The aim here is to find the pressure at which P (black phosphorus) has a density of 5.17 g/cm³, to within 0.10 g/cm³. The runs were done with PBE+D3(BJ) in the unnamed code. Calculations are available only at the following settings: -2, -1, 0, 3, 7, 15, 30, 75 and 100 GPa.

At 0 GPa, the starting point, the result is 2.92 g/cm³.
The value so far is too low. Since pressure raises the density, the next setting to try is 30 GPa, which gives 4.37 g/cm³.
Still short of the target, though in the right direction. A run further along, at 100 GPa, yields 5.51 g/cm³.
A straight line through the last two runs reaches the target at about 79.1 GPa. The nearest available setting is 75 GPa, which gives 5.19 g/cm³.
The search is finished: the result lies within the tolerance, reached in four runs.

All runs mentioned so far are collected in the following table, in the order they were carried out.

```
pressure (GPa)  density (g/cm³)
0                          2.92
30                         4.37
100                        5.51
75                         5.19
```